Rb5AgTe3 (P-62m): finding the pressure that gives the wanted lattice parameter c

At what pressure does the lattice parameter c of Rb5AgTe3 (P-62m) reach 5.175 Å, within 0.050 Å? We answer this with MACE-MPA-0 calculations in MACE. The calculations can be done at 0, 1, 2 and 4 GPa. No other settings are available.

At 4 GPa, the first run gives 4.507 Å.

The last value was too low. Since pressure usually shortens the lattice parameters, the right move is toward 2 GPa. The result there is 4.868 Å.

A straight line through the last two points meets the target at roughly 0.3 GPa. So we try 0 GPa next. The result is 5.468 Å.

Draw a straight line through the last two results. It hits the target near 1.0 GPa. We run at 1 GPa, the closest setting we have, and get 5.147 Å.

Good, that is within the tolerance. No more runs are needed.